Finding the pressure that gives TaVO5 (P2/m) a wanted mean nearest-neighbour distance

At which pressure does the mean nearest-neighbour distance of TaVO5 (P2/m) reach 1.8049 Å, within 0.0010 Å? We answer this with LDA calculations in SIESTA. Only the settings 0, 5, 10 and 15 GPa are available for runs.

At 15 GPa, the first result is 1.7904 Å. Because pressure usually brings the atoms closer together, a value that is too low points to 5 GPa. That run gives 1.8050 Å. This meets the target within the tolerance, and the search ends.